### Adjusting the strain along [0001] under uniaxial stress to obtain a target mean nearest-neighbour distance for Al3Ni2 (P-3m1)

We searched for the strain along [0001] under uniaxial stress that brought the mean nearest-neighbour distance of Al3Ni2 (P-3m1) to 2.431 Å, within 0.001 Å, using PBE calculations performed with VASP. The grid of settings comprised -0.8, 0, +0.8 and +1.6 % only.

The search began at 0 %, where the value was 2.444 Å.

The run so far had given a value that was too high. The next setting, -0.8 %, was taken on the side indicated because stretching a crystal usually moves its atoms apart. It yielded 2.431 Å.

The value was within the tolerance, and the search was complete after two runs.